At what share of Rb replaced by Cs does RbH (rock salt) reach an electronic permittivity of 3.237, to within 0.020? To find out, we run PBEsol calculations in Quantum ESPRESSO at several settings. Calculations are possible at 0, 25, 50, 75 and 100 %, and at no other settings.

To begin, we calculate at 0 %. The result is 2.955. With the first run at the end of the range already too low, every remaining candidate lies on one side. The workflow picks 25 % and obtains 3.040. Drawing a straight line through the last two points puts the target near 83 %. We run at 75 %, the closest setting we can use, and get 3.201. The direction is right and the step was too short. Going on to 100 %, we get 3.280. Between 75 % and 100 %, two adjacent settings, the result crosses 3.237, but neither lands within the tolerance. The nearest result is 3.201, from 75 %. Interpolating linearly between them gives an estimate of about 86 %.